Problem: which of 14 crystals of space group I4/mmm has a density of 8.22 g/cm³, to within 0.60 g/cm³? We calculate the density with r2SCAN+SOC in the unnamed plane-wave code, one candidate at a time.

Below is the mean atomic mass of each candidate, known before the search starts.

<table>
<tr><th>candidate</th><th>mean atomic mass (u)</th></tr>
<tr><td>Na</td><td>22.99</td></tr>
<tr><td>SrAg2Ge2</td><td>89.72</td></tr>
<tr><td>Au3Pd</td><td>174.33</td></tr>
<tr><td>AlCd2Cu5</td><td>71.19</td></tr>
<tr><td>LaMg2Zn2</td><td>63.66</td></tr>
<tr><td>Hf4CN2</td><td>107.71</td></tr>
<tr><td>Au3Pt</td><td>196.50</td></tr>
<tr><td>Tl2BC2</td><td>88.72</td></tr>
<tr><td>TiIn2</td><td>92.50</td></tr>
<tr><td>TiAl2</td><td>33.94</td></tr>
<tr><td>VW2</td><td>139.54</td></tr>
<tr><td>TiGa2</td><td>62.44</td></tr>
<tr><td>SrPd2Ge2</td><td>89.14</td></tr>
<tr><td>Li2BC2</td><td>9.74</td></tr>
</table>

In earlier work on crystals of space group I4/mmm, crystals with a higher mean atomic mass mostly had a higher density. We rely on this trend, within crystals of space group I4/mmm, to pick the next candidate.

We start with TiGa2 and obtain 6.49 g/cm³. With the value too low, the next choice is AlCd2Cu5, which has a higher mean atomic mass of 71.19 u and gives 8.52 g/cm³. This crystal matches the target of 8.22 g/cm³, and the search ends after two runs.